# Finding the thickness of a film with (110) faces at which TiN (rock salt) reaches a target mean nearest-neighbour distance

The task is set for TiN (rock salt). At which thickness of a film with (110) faces does its mean nearest-neighbour distance come to 2.0308 Å, within 0.0020 Å? Calculations with LDA in VASP 6.6.1 are used to answer this. Calculations can be carried out at 5.9, 7.4, 8.9 and 10.3 Å, and at no other settings.

The first run is made at 5.9 Å. It gives 1.9849 Å. Too low a value was returned by the first run. That run had been made at an extreme setting. For this reason the remaining candidates all lie on one side, and 7.4 Å is taken next. The result is 1.9999 Å.

The step went the right way. It fell short, so 8.9 Å is taken next. It gives 2.0197 Å. Moving on in the same direction, 10.3 Å is tried. It gives 2.0297 Å. This is within the tolerance, and the search ends.